This section seeks, among 12 crystals of space group P3m1, one whose effective hole mass is 0.37 mₑ within 0.02 mₑ. Each candidate is calculated in turn with optB88-vdW in CP2K 2026.2. Prior to the calculations reported here, each structure was relaxed with PBE. For each candidate, the band gap is already known from earlier calculations and is given in the following table.

```
candidate   band gap (eV)
Zn4Cd4SeS7            1.0
Si4SnC5               1.2
GaInBN3               0.8
ScGaBN3               2.3
AlGaBN3               3.1
AlGaB2N4              3.7
MgCdTe2               0.9
Al6Sb2As3P            0.4
Cd4SeS3               0.6
HfSi4C5               1.1
CdPbTe2               0.3
Si4GeC5               2.1
```

As earlier results for crystals of space group P3m1 show, those with a larger band gap tend to have a larger effective hole mass, which serves as a guide in choosing candidates.

The first candidate is AlGaBN3, with an effective hole mass of 0.63 mₑ. The result is too high, so the next candidate should have a smaller band gap: Si4GeC5, at 2.1 eV, which gives 0.56 mₑ. With the value too high, Zn4Cd4SeS7 follows, having a smaller band gap of 1.0 eV. It gives 0.40 mₑ. A straight line through the last two results puts the target at a band gap of about 0.8 eV. Of the candidates left, GaInBN3 comes nearest at 0.8 eV, and it gives 0.38 mₑ. Since the result is close enough to the target of 0.37 mₑ, this is the crystal sought, found after four runs.